# Finding the right strain along [100] under uniaxial stress for the uniaxial stress of GaCuSe2 (I-42d)

For GaCuSe2 (I-42d), we want a uniaxial stress of -0.120 GPa (within 0.010 GPa) and ask which strain along [100] under uniaxial stress gives it. Calculations with CHGNet 0.3.0+D3(BJ) in the chgnet package were used to find out. The runs were limited to -1.6, -0.8, +0.8 and +1.6 %, so no other settings were available to us.

The first run, at +0.8 %, gives 0.020 GPa. Our current value is too high. From physics we expect that more stretching needs more tensile stress. Following that, we chose -1.6 %, and it gave -0.149 GPa. The target falls between what we got at -1.6 % and at +0.8 %. We therefore ran -0.8 %, between the two, and got -0.116 GPa. This is close enough to -0.120 GPa, and we are done after three runs. Interpolated from our runs, the setting for exactly -0.120 GPa is about -0.897 %.